# The density of TiTaC2 (P4/mmm) as a function of pressure

At what pressure is the density of TiTaC2 (P4/mmm) equal to 10.277 g/cm³, within 0.020 g/cm³? We settle this with PBEsol calculations in SIESTA 5.4.2. In this set of calculations, runs are possible at 0, 5, 10 and 15 GPa and nowhere in between.

Starting at 0 GPa, we obtain 9.975 g/cm³. We are too low at the moment. Recall that pressure raises the density. Following that, we try 10 GPa next, which gives 10.288 g/cm³. This lands close enough to 10.277 g/cm³, and we stop. Interpolated between the runs, the setting for exactly 10.277 g/cm³ comes out near 9.65 GPa.